The question was which of 16 crystals that contain potassium came to a band gap of 1.4 eV, within 0.1 eV. Candidates were calculated one after the other with PBEsol in VASP 6.6.1. The formation energy of each candidate was already known from earlier calculations:

| candidate | formation energy (eV/atom) |
|---|---|
| KYAu10 (P6/mmm) | −0.258 |
| KAg2AsO4 (I-42m) | −1.028 |
| KLiSe2 (P6_3/mmc) | −0.780 |
| CsKPdCl4 (Imma) | −1.431 |
| CsKSnF6 (P3m1) | −2.756 |
| CsK3 (P4/mmm) | 0.007 |
| CsK3Ag4O4 (Imm2) | −0.804 |
| KYCu2O4 (Amm2) | −1.575 |
| KVCu3S4 (P-43m) | −0.592 |
| KZr2AlO6 (Fm-3m) | −2.322 |
| K2TeCl6 (P2_1/c) | −1.315 |
| KFeSe2 (C2/c) | −0.699 |
| K2MgZnH6 (Fm-3m) | −0.187 |
| K6NbSbSe8 (R3) | −0.951 |
| KLiTa2O6 (R32) | −2.710 |
| K8Si3SnO12 (Pm) | −2.126 |

The next candidate was chosen using earlier results for crystals that contain potassium, in which a higher formation energy mostly came with a smaller band gap.

1. First candidate: KLiSe2. Its band gap came out as 0.7 eV.
2. Result too low. Moved to a lower formation energy with K2TeCl6 (−1.315 eV/atom): 2.8 eV.
3. From a straight line through the last two points, the target lay at a formation energy of about −0.958 eV/atom. K6NbSbSe8, at −0.951 eV/atom, was the closest match left, and it gave 1.4 eV.

That matched the target of 1.4 eV within the tolerance, and the search among crystals stopped here.